## AlRh (CsCl type): setting the density of states near the Fermi level through the choice of thickness of a film with (110) faces

To find the thickness of a film with (110) faces at which AlRh (CsCl type) has a density of states near the Fermi level of 0.37 states/eV per atom (within 0.01 states/eV per atom), I ran a series of LDA calculations in SIESTA 5.4.2. Structural relaxation was carried out separately, with PBE, prior to these calculations. Calculations can only be run at the following settings: 4.2, 6.4, 8.5 and 10.6 Å.

At 8.5 Å, the calculation gives 0.43 states/eV per atom. The value is above the target. Since one point does not indicate the direction, I tried 10.6 Å next, which gave 0.37 states/eV per atom. The result is within the tolerance, which ends the search after two runs.